The search looked for an electron affinity of 3.82 eV, within 0.02 eV, among 9 films with (11-20) faces that contain sulfur. Each candidate was calculated in turn in VASP 6.6.1 at the PBEsol level. Values of band gap from earlier calculations were available for all candidates and are given below.

```
candidate          crystal structure   film  band gap (eV)
B2CS(11-20)                      R3m  8.7 Å           0.54
Zn3Hg2SeS4(11-20)                R3m  4.0 Å           2.06
Cd4Te2SeS(11-20)                 R3m  8.8 Å           1.37
Mg2SeS(11-20)                   R-3m  9.4 Å           1.07
ZnCd2Te2S(11-20)                P3m1  6.5 Å           1.58
Zn3Cd2S5(11-20)                  R3m  3.9 Å           2.60
NaBiS2(11-20)                   R-3m  4.0 Å           2.30
MgZn3Se2S2(11-20)               P3m1  9.8 Å           2.24
ZnBeS2(11-20)                    R3m  9.0 Å           2.59
```

Among films with (11-20) faces that contain sulfur, a larger band gap had mostly gone with a smaller electron affinity in earlier results. The choice was guided by this.

The first candidate was MgZn3Se2S2(11-20), whose electron affinity came out as 3.60 eV. To raise the value, Zn3Hg2SeS4(11-20) was calculated next, its band gap being 2.06 eV and thus smaller. The result was 3.78 eV. Since the value fell short of the target, the next candidate was ZnCd2Te2S(11-20), with a smaller band gap of 1.58 eV. Its result was 3.81 eV. This crystal matched the target of 3.82 eV, and the search was ended after three runs.